We look among 11 crystals that contain magnesium for one with a band gap of 1.706 eV, within 0.200 eV. Each candidate is calculated separately with PBEsol in VASP 6.6.1. The table below lists the mean nearest-neighbour distance for each candidate, taken from earlier calculations.

```
candidate,structure,mean nearest-neighbour distance (Å)
MgMoO4,Cmcm,1.81
Mg6AsP2Br3,R32,2.64
MgZr2O5,Cmcm,2.02
Mg2CdAu,Heusler,2.89
Li2MgAg,P4/mmm,2.86
MgScNO,P4/mmm,2.18
Mg5Al3,Amm2,2.98
MgZnO2,Imma,2.11
MgMn3Se4,P-4m2,2.48
MgAl3Si8,R-3m,2.50
MgNb3,Cu3Au type,2.93
```

Earlier results for crystals that contain magnesium show that those with a larger mean nearest-neighbour distance mostly have a smaller band gap. We use this to decide which candidate to try next.

Our first candidate, Mg5Al3, gives 0.000 eV.

As the value falls short of the target, the next candidate is chosen with a smaller mean nearest-neighbour distance. This is MgAl3Si8 (2.50 Å), which yields 0.000 eV.

With the value too low, the next choice is MgZr2O5, which has a smaller mean nearest-neighbour distance of 2.02 Å and gives 4.328 eV.

A linear estimate from the last two points suggests a mean nearest-neighbour distance near 2.31 Å. The closest remaining candidate is MgScNO, at 2.18 Å, which gives 0.755 eV.

A straight line through the last two results puts the target at a mean nearest-neighbour distance of about 2.14 Å. Of the crystals left, MgZnO2 comes nearest (2.11 Å), and it gives 1.751 eV.

The answer is MgZnO2: its result, 1.751 eV, meets the target. In total, five runs were needed.